Calculations with r2SCAN in the unnamed plane-wave code were used to find the biaxial strain in the (001) plane that brought the strain normal to the plane of Ba2YCu3O7 (Pmmm) to 0.49 %, within 0.09 %. Runs were possible only at -1, -0.5, +0.5 and +1 %.

A first calculation at +0.5 % gave -0.40 %. Since the value was too low and a crystal that is stretched in a plane usually gets thinner across it, the setting was moved to -0.5 %. That run gave 0.47 %. This result was close enough to the target of 0.49 %, within the tolerance, and the search was finished.